We search 9 crystals that contain fluorine for a maximum zone-centre phonon frequency without LO shift of 286 cm⁻¹, allowing a tolerance of 3 cm⁻¹. Each candidate is treated individually with SIESTA at the PBEsol+D3 level. For each candidate, the volume per atom has been determined in earlier calculations. These values are collected below.

```
candidate	structure	volume per atom (Å³)
CdF2	fluorite	13.011
CaF2	fluorite	13.236
BaBrF	P4/nmm	24.154
SrF2	fluorite	15.924
CsF	rock salt	25.843
BaF2	fluorite	19.224
BaIF	P4/nmm	27.323
CaCdF4	Pmmn	13.160
BaClF	P4/nmm	22.312
```

Earlier results for crystals that contain fluorine show that those with a larger volume per atom mostly have a lower maximum zone-centre phonon frequency without LO shift. This tendency guides the choice of candidates.

1. The first candidate is CaCdF4, with a calculated maximum zone-centre phonon frequency without LO shift of 393 cm⁻¹.
2. With the result too high, BaClF is selected for its larger volume per atom (22.312 Å³). Its calculated value is 287 cm⁻¹.

Its result meets the target of 286 cm⁻¹, so this is the crystal that was looked for.